For MgSc2GeO6 (P2_1/c), which pressure brings the minimum direct gap to 4.592 eV, within 0.010 eV? We calculate it with PBEsol, using VASP 6.6.1. The settings we can actually compute are 0, 5, 10 and 15 GPa, and no others.

The first calculation is at 0 GPa, and it gives 4.420 eV.
The first run used a setting at the end of the range. Its result was too low. Only settings on one side remain. The next run uses 10 GPa. It gives 4.598 eV.
That lands within the tolerance around the target 4.592 eV, and we stop.
Exactly 4.592 eV lies, by interpolation, at about 9.66 GPa.